### Search among films that contain phosphorus for a target electron affinity

Which of 14 films that contain phosphorus has an electron affinity of 3.45 eV, within 0.06 eV? The electron affinity is calculated for one candidate at a time, with PBEsol+D3 in GPAW. The geometries were taken from an earlier relaxation with PBEsol.

For each candidate, the band gap had already been calculated. These values are collected in the table below.

| candidate | crystal structure | film | band gap (eV) |
|---|---|---|---|
| Al4As3P(10-10) | – | 14 Å, P at the surface | 1.51 |
| BP(110) | zinc blende | 6.4 Å | 0.53 |
| Cd2PI(11-20) | P3m1 | 4.3 Å | 2.25 |
| Ga2InP3(11-20) | P3m1 | 5.9 Å | 0.44 |
| AlGaPN(11-20) | P3m1 | 5.3 Å | 1.03 |
| Ga3SbAsP(11-20) | P3m1 | 4.1 Å | 1.53 |
| In3SbAsP(010) | Cm | 8.7 Å | 0.97 |
| ZnSnP2(110) | I-42d | 7.9 Å | 0.63 |
| Al2PN(11-20) | P3m1 | 6.9 Å | 1.48 |
| AlGa2In3As3P3(010) | Cm | 6.1 Å | 0.43 |
| AlGaAsP(010) | Pmc2_1 | 6.8 Å | 1.15 |
| Al2BAs2P(010) | – | 11 Å, P at the surface | 0.58 |
| Ga3AsP2(100) | Imm2 | 7.8 Å | 1.12 |
| Ga5As3P2(010) | Cm | 5.9 Å | 0.21 |

For films that contain phosphorus, earlier results indicate that the electron affinity mostly falls as the band gap rises. Candidates were therefore chosen on this basis. First, Al2PN(11-20) is calculated, giving an electron affinity of 3.82 eV. With the result too high, Ga3SbAsP(11-20) is taken next, as its band gap of 1.53 eV is larger. It gives 3.58 eV. Since the value is too high, a candidate with a larger band gap is chosen. Cd2PI(11-20) (2.25 eV) gives 3.44 eV. The target 3.45 eV is thereby met, so this crystal was taken as the one looked for.